Which biaxial strain in the (001) plane gives Pd (fcc) a volume per atom of 15.398 Å³, within 0.005 Å³? Runs with PET-OMat-S in UPET settle it. The search is limited to 0, +0.75, +1.5 and +2.25 %, as runs at other settings are not possible.

The search starts at 0 %, with a result of 15.329 Å³. +0.75 % comes next, because stretching a crystal usually gives it more volume and the value so far is too low. It gives 15.367 Å³. A straight line through the two latest runs points to about +1.36 %. The run at +1.5 %, closest to it, gives 15.397 Å³. The target is met at +1.5 %, with 15.397 Å³.